**Choice of a crystal with a prescribed formation energy from crystals that contain strontium**

This section looks among 15 crystals that contain strontium for one whose formation energy lies within 0.100 eV/atom of -1.095 eV/atom. Each candidate was calculated in turn with r2SCAN in VASP.

The table below lists the mean nearest-neighbour distance of each candidate, taken from earlier calculations.

```
candidate	mean nearest-neighbour distance (Å)
BaSrSn2Se6 (Imm2)	2.799
BaSrHfTiO6 (F-43m)	2.164
SrCaHfPbO6 (F-43m)	2.221
SrCaGaSbO6 (I-4)	2.083
SrTi3Pb2O9 (Amm2)	2.016
SrHgO2 (Pnma)	2.298
Sr3Zr3In2C2 (P-4m2)	2.595
Sr2H3NO6 (P-62m)	1.341
Sr2MgSn2O7 (P-42_1m)	2.044
Sr3Sc2HfO9 (P-3m1)	2.214
BaSr4 (R-3m)	4.311
Sr3CaIn2Pd4 (P1)	2.920
BaSrZrVO6 (F-43m)	2.137
SrAgSCl (P4/nmm)	2.798
Sr2CoWO6 (Fm-3m)	2.109
```

Earlier results for crystals that contain strontium show that those with a larger mean nearest-neighbour distance mostly have a higher formation energy, and I used this to guide the choice.

A first calculation for SrAgSCl gave -1.593 eV/atom. To bring the value up, I chose Sr3CaIn2Pd4, whose mean nearest-neighbour distance is larger at 2.920 Å. Its result was -0.722 eV/atom. This is too high, so I turned to a crystal with a smaller mean nearest-neighbour distance: BaSrSn2Se6, whose mean nearest-neighbour distance is 2.799 Å. It gave -1.073 eV/atom. With this result inside the tolerance, this crystal is the one sought, found after three runs.